Using tblite with GFN1-xTB, we search for the biaxial strain in the (001) plane at which In3AsP2 (Pmm2) reaches a strain normal to the plane of 2.445 %, within 0.300 %. Calculations are available only at the following settings: -2, -1, +1 and +2 %.

A first run at +1 % yields -1.331 %. The value so far is too low. Since a crystal that is stretched in a plane usually gets thinner across it, the next setting should lie on the side this indicates, so we try -1 %. It gives 1.286 %. A linear estimate from the last two runs puts the target at about -1.9 %. The nearest setting we can use is -2 %, and it gives 2.558 %. The result lies within the tolerance, so no further runs are needed.